Matching a wanted maximum zone-centre phonon frequency without LO shift within crystals that contain germanium

The task is to pick out, from 12 crystals that contain germanium, one with a maximum zone-centre phonon frequency without LO shift of 362.75 cm⁻¹ within 20.00 cm⁻¹. The candidates are calculated singly with PET-OMat-S in UPET. Below is the mean atomic mass for every candidate, known before the search starts.

```
candidate   structure  mean atomic mass (u)
Si4GeC           P3m1                    33
ZrGeO4          P-4m2                    38
InGe2BiP4         I-4                    74
Mn4GeS8         F-43m                    42
Ni2AgGe       Heusler                    74
HfWSi2Ge2          C2                    94
PdPtSiGe       P2_1/m                   101
Fe3GeC2      P6_3/mmc                    44
Ge2Pb3S5         R-3m                    93
WSiGe          P4/nmm                    95
Zr3SiGe2N8         Pm                    40
TiGeSnC          Pmm2                    63
```

In earlier results for crystals that contain germanium, those with a higher mean atomic mass have tended to show a lower maximum zone-centre phonon frequency without LO shift, and we use that to choose the next candidate.

1. The search opens with WSiGe. Its maximum zone-centre phonon frequency without LO shift is 386.45 cm⁻¹.
2. That is too high, so we moved to a crystal with a higher mean atomic mass: PdPtSiGe, at 101 u. It gives 352.26 cm⁻¹.

That matches the target of 362.75 cm⁻¹, so this crystal is our answer and the search is done.